Which thickness of a film with (110) faces gives CdSe (zinc blende) the band gap I wanted

To find the thickness of a film with (110) faces that brings the band gap of CdSe (zinc blende) to 1.95 eV (within 0.04 eV), I ran a series of HSE06@PBE calculations in GPAW 26.7.0. The crystal structures come from a prior r2SCAN relaxation. I can only run the calculations at 4.4, 6.6, 8.8 and 11 Å, so the answer has to come from one of those settings.

First I tried 8.8 Å. That gives 2.11 eV.

That is too high, and one run doesn't tell me which way to go, so I made a second run at 11 Å. It gives 1.96 eV.

That is within the tolerance, so I stopped there.